# Screening of crystals that contain sulfur for a specified band gap

We require a crystal, from 9 crystals that contain sulfur, whose band gap is 1.288 eV (tolerance 0.090 eV). Each candidate is calculated in turn with VASP at the HSE06 level. Before these calculations, all structures had been relaxed using r2SCAN.

Each candidate's mean atomic mass is known in advance, as shown here.

| candidate | structure | mean atomic mass (u) |
|---|---|---|
| Pb2SeS | P4/nmm | 131.4 |
| ZnGaSbS | R3m | 72.2 |
| SnPb5Se3S3 | Cm | 124.0 |
| Zn2CdHg3S6 | P3m1 | 86.4 |
| Al4CSN2 | I-42m | 22.5 |
| NbS | P6_3/mmc | 62.5 |
| Ba3AsPS8 | P3m1 | 59.6 |
| Mg3SeS2 | Imm2 | 36.0 |
| LiTaCu2S4 | P-42m | 55.4 |

Among crystals that contain sulfur, a higher mean atomic mass has generally gone with a smaller band gap in earlier results, and the search is steered accordingly. First candidate: Mg3SeS2, giving a band gap of 3.938 eV. Since the value is too high, the search moves to a higher mean atomic mass and takes SnPb5Se3S3 (124.0 u), which yields 0.732 eV. The value falls short of the target. We therefore moved to Zn2CdHg3S6, whose mean atomic mass is lower at 86.4 u, and obtained 1.226 eV. This crystal fits the target, and the search stops here.